The target is a volume per atom of 14.13 Å³ ± 0.05 Å³ for WSiGe (I4mm). The biaxial strain in the (001) plane is varied and each setting is evaluated with PBE in GPAW. Calculations are available only at the following settings: -2, -1, 0, +1 and +2 %.

At 0 %, the initial calculation yields 14.56 Å³. It is known that stretching a crystal usually gives it more volume. As the value so far is too high, the search moves to −1 %, which gives 14.33 Å³. Taking the last two results as linear gives about −1.9 % for the target. The nearest available setting is −2 %, with 14.12 Å³. This lies within the tolerance, and the search ends.